In this exercise we ask at which pressure the density of NiPt3Si3Ge (Pm) reaches 11.471 g/cm³, within 0.020 g/cm³. We answer the question with PET-OMat-S calculations in UPET 0.3.1. The calculations in this exercise can only be run at the following settings: 0, 2.5, 5 and 7.5 GPa.

We begin with a run at 0 GPa, which gives 11.151 g/cm³. Since the value is too low and pressure raises the density, there is no need to test settings on the other side. The next run, at 5 GPa, produces 11.476 g/cm³. That is close enough to the target of 11.471 g/cm³, and the search stops after two runs.